The task is to find a biaxial strain in the (100) plane for Sn2SeS3 (Cm). At that biaxial strain in the (100) plane, the volume per atom should be 23.431 Å³, within 0.040 Å³. Calculations with r2SCAN+D3(BJ) in the unnamed code answer this. The settings at which a calculation may be performed are restricted to -1.5, -0.75, 0, +0.75 and +1.5 %.

A first calculation at 0 % gives 23.877 Å³.

So far the result was too high. It is known that stretching a crystal usually gives it more volume. That pointed to −1.5 % as the next setting. The run gave 23.429 Å³.

This result is within the tolerance. In total the search used two runs.

The runs can be interpolated. They place the exact value of 23.431 Å³ near −1.493 %.